The target is a defect formation energy of 16.36 eV, within 0.60 eV, among 11 point defects in crystals that contain titanium. Each candidate's defect formation energy is calculated in turn with r2SCAN in VASP 6.6.1. Earlier calculations already give the maximum shift of a host atom of every candidate. They are listed below.

| candidate | crystal structure | defect | max. shift of a host atom (Å) |
|---|---|---|---|
| SrTiO3 | cubic perovskite | Ti vacancy, cell of 34 atoms | 0.294 |
| TiCoSb | half-Heusler | H interstitial, cell of 25 atoms | 0.113 |
| ZrTi3N4 | Pm-3m | Zr-on-Ti antisite, cell of 32 atoms | 0.051 |
| HfTiO4 | P2_1/m | Hf vacancy, cell of 23 atoms | 0.611 |
| Ti4MoN5 | C2/m | Ti vacancy (site 2 of 2), cell of 29 atoms | 0.114 |
| TiAl6W | C2/m | Ti-on-Al antisite (next to 8 Al, 1 Ti and 3 W), cell of 24 atoms | 0.043 |
| Ti2CN | R-3m | N vacancy, cell of 31 atoms | 0.064 |
| Mg2TiGeO6 | R3 | Cu interstitial, cell of 41 atoms | 0.299 |
| BaTiB2O6 | R-3 | B vacancy, cell of 29 atoms | 0.277 |
| HfTiMo2N2 | Pm | B interstitial, cell of 25 atoms | 0.151 |
| TiTaWN3 | P3m1 | N vacancy (next to 3 Ti and 3 W), cell of 23 atoms | 0.045 |

Earlier results for point defects in crystals that contain titanium point to a rule that holds for most of them: a larger maximum shift of a host atom goes with a higher defect formation energy. The candidates were picked on that basis.

For the Ti vacancy in Ti4MoN5, the first candidate, the result is 2.62 eV.

The value is too low, so a larger maximum shift of a host atom is needed. The Hf vacancy in HfTiO4, at 0.611 Å, gives 16.86 eV.

So this crystal is the one that was wanted, and no further candidates need to be checked.